The question is this. At which share of Ir replaced by Fe does the volume per atom of Ni4Ir5 (I4/mmm) reach 12.37 Å³, within 0.06 Å³? We answer it with calculations using MACE-MPA-0 in MACE. The available settings are limited to 0, 40, 60, 80 and 100 %. Other settings cannot be computed.

At 60 %, the starting point, the value comes out as 12.22 Å³. That is too low. One run does not show which way to go, so a second run follows at 80 %. It gives 11.93 Å³. We moved in the wrong direction. So the next run goes to the other side, to 0 %, which gives 13.15 Å³. One side of the target is covered by 0 %, the other by 60 %. The next run, at 40 %, sits between them and gives 12.53 Å³. No available setting meets the target. Between the neighbours 40 % and 60 % the result crosses 12.37 Å³, but both miss it by more than the tolerance. The nearer one is 60 %, which gives 12.22 Å³. Drawing a straight line between them, we would expect the target at about 50 %.